This search runs through 9 films that contain cadmium to find an ionisation energy of 5.238 eV, allowing 0.020 eV. Calculations with PBEsol+D3 in SIESTA are done for one crystal at a time. Prior to the calculations, each structure was relaxed using PBE.

Values of the band gap from earlier calculations are given below for all candidates.

```
candidate          crystal structure    film  band gap (eV)
Zn3CdO4(11-20)                  P3m1   8.4 Å            1.1
Cd2SiO4(010)                    Pbam   9.7 Å            0.5
Mg2ZnCdO4(11-20)                P3m1   8.4 Å            1.5
ZnCdO2(11-20)                    R3m   5.1 Å            1.2
Zn2CdO3(11-20)                  P3m1  10.1 Å            0.9
MgCd4Se5(11-20)                  R3m   8.7 Å            1.7
MgCd2SeS2(11-20)                P3m1   4.2 Å            2.6
SrCdGeTe4(100)                 P-42m   4.2 Å            1.3
Cd3Hg2SeS4(11-20)                R3m   4.2 Å            1.9
```

In earlier results for films that contain cadmium, the band gap and the ionisation energy mostly rise together: a larger band gap comes with a higher ionisation energy. The search uses this.

1. The first candidate is Zn3CdO4(11-20). Its ionisation energy comes out as 5.663 eV.
2. This is too high, so a crystal with a smaller band gap is next: Cd2SiO4(010), with 0.5 eV. It gives 5.231 eV.

This crystal fulfils the condition. The search ends after two runs.